Setting the lattice parameter a of Zr2TiPdSi4 (Pm) through the choice of share of Si replaced by Ge

For Zr2TiPdSi4 (Pm), the share of Si replaced by Ge giving a lattice parameter a of 5.297 Å within 0.001 Å is located with PBEsol calculations in VASP. Computations were restricted to 0, 6.25, 12.5 and 25 %.

Starting at 6.25 %, the result is 5.302 Å. The result is above the target. To find the direction, a second run is made at 25 %, which gives 5.326 Å. A linear estimate from the last two runs puts the target at about 2.3 %. The nearest setting available is 0 %, which gives 5.297 Å. This meets the target within tolerance, which ends the search.